### Selecting among films with (001) faces by electron affinity

The aim is to find, among 10 films with (001) faces, one whose electron affinity equals 1.33 eV within 0.20 eV. Candidates are calculated one at a time with HSE06@PBE, using GPAW. Prior to these calculations, the structures were relaxed with PBEsol.

For each candidate, the band gap from earlier calculations is given below.

\begin{tabular}{lrrr}
\hline
candidate & crystal structure & film & band gap (eV) \\
\hline
MgWO4(001) & P2/c & 7.4 Å & 4.6 \\
Sn2PbSe3(001) & – & 9 Å, Sn at the surface & 0.6 \\
Li3Ag2Br5(001) & – & 14 Å, Ag at the surface & 2.4 \\
CaCl2(001) & – & 10 Å, Ca at the surface & 6.4 \\
Na2CdSnS4(001) & I-42m & 9.9 Å & 1.3 \\
PbSe(001) & – & 9 Å, Pb at the surface & 1.1 \\
BiPO4(001) & Cmcm & 3.6 Å & 4.5 \\
SnO2(001) & rutile & 8.0 Å & 2.2 \\
RbAuTe(001) & Pmma & 7.2 Å & 1.8 \\
ZrO2(001) & rutile & 8.1 Å & 5.0 \\
\hline
\end{tabular}

Earlier results for films with (001) faces link a larger band gap to a smaller electron affinity in most cases, and the candidates are chosen accordingly. PbSe(001) is calculated first and gives an electron affinity of 3.50 eV. The value is too high. We therefore turn to BiPO4(001), whose band gap is larger at 4.5 eV, and obtain 3.60 eV. The result for BiPO4(001) does not follow the expected trend and moves away from the target. The band gap is therefore not the sole influence, and further candidates are calculated. To lower the result, we select CaCl2(001), with a larger band gap of 6.4 eV. Its value is 1.41 eV. This matches the target of 1.33 eV, so the search ends with this crystal.